### Biaxial strain in the (0001) plane needed to reach a target density in YAl2InO6 (R32)

At which biaxial strain in the (0001) plane does the density of YAl2InO6 (R32) reach 6.065 g/cm³, within 0.010 g/cm³? This is answered here by calculations with PET-OMAD-S+D3(BJ) in UPET. Calculations are available only at the following settings: -3, -2, -1 and 0 %.

The first run, at -2 %, gives 6.144 g/cm³.

The value so far is too high. Since stretching a crystal usually lowers its density, the next setting to try is 0 %, which gives 5.975 g/cm³.

A straight line through the last two runs reaches the target at about -1.1 %. The nearest available setting is -1 %, which gives 6.059 g/cm³.

Since this lies within the tolerance, the search is finished.

The table below lists every run described above, in the order in which it was carried out.

| strain (%) | density (g/cm³) |
|---|---|
| -2 | 6.144 |
| 0 | 5.975 |
| -1 | 6.059 |